We look for the share of Zn replaced by Cd at which ZnS (zinc blende) has a Debye temperature of 209 K. A result within 7 K of this counts as a match. All runs use PET-OMAD-S in UPET. We cannot choose any setting we like here. The only ones we can run are 0, 25, 50, 75 and 100 %.

The search starts at 50 %, where the result is 275 K. The value is above the target. With only one result, we do not yet know which direction lowers it, so we try 100 % next and get 213 K. This is within the tolerance, so we stop. In total the search needed two runs.